**Finding the pressure that gives PbAs2O6 (P-31m) a chosen lattice parameter c**

This entry seeks the pressure at which PbAs2O6 (P-31m) has a lattice parameter c of 5.246 Å. A deviation of 0.010 Å is accepted. The runs use PBEsol in Quantum ESPRESSO. Only the settings 0, 2.5, 5, 7.5 and 10 GPa are available for runs.

Starting at 0 GPa gives a value of 5.485 Å. The value so far is too high. It is known that pressure usually shortens the lattice parameters. The next setting is chosen on the side this points to. That setting is 5 GPa. It gives 5.355 Å. Drawing a straight line through the last two results gives about 9.2 GPa. The closest setting available is 10 GPa. It yields 5.243 Å. This lies within the tolerance, and the search ends.